We searched for the biaxial strain in the (11-20) plane that gave HgTe (wurtzite) a density of 7.70 g/cm³, within 0.01 g/cm³. The calculations used PBEsol in CP2K 2026.2. We could run the calculations at -1.5, -0.75, 0, +0.75 and +1.5 % and at no other settings.

At 0 %, the first run gave 7.65 g/cm³.

So far the result was too low. It is known that stretching a crystal usually lowers its density. That pointed to -0.75 % as the next setting. The run gave 7.70 g/cm³.

The result was close enough to the target of 7.70 g/cm³. The search ended after two runs.